The question here is which pressure brings the mean nearest-neighbour distance of TiHgBi2O6 (P4mm) to 1.997 Å, with a tolerance of 0.001 Å. The runs were done with PET-OMat-S+D3(BJ) in UPET. We can run the calculations at 0, 2, 4 and 6 GPa, and at no other settings.

We start at 0 GPa and obtain 2.006 Å.

Our value is too high. It is known that pressure usually brings the atoms closer together. Following that, we try 4 GPa and obtain 1.997 Å. This is within the tolerance, so the search ends here.